This search goes through 11 crystals that contain aluminium one at a time, calculating the minimum direct gap with HSE06@PBE in GPAW, until one reaches 5.790 eV within 0.100 eV. All structures were relaxed with PBE before these calculations.

The mean atomic mass is already known for each candidate:

```
candidate   structure  mean atomic mass (u)
LiAlO2           Cmmm                  16.5
Al2GaBN4           Pm                  23.8
Al3InAs2P2       Pmm2                  50.9
Al4GeO8          C2/m                  23.7
Al2GaP3         I-4m2                  36.1
CaAl4PbS8        P422                  43.7
AlGa2N3         I-4m2                  34.7
AlIn5P6            Pm                  65.6
GaAlN2         Pmc2_1                  31.2
Al4Ga3As6P         Cm                  57.0
AlN           WC type                  20.5
```

Going by earlier results for crystals that contain aluminium, candidates with a higher mean atomic mass should mostly have a smaller minimum direct gap, so the choice is made on that basis. We began with AlN, which gives 2.766 eV. Below the target, hence a lower mean atomic mass: LiAlO2, with 16.5 u, gives 5.742 eV. This is the crystal sought, so the search ends here.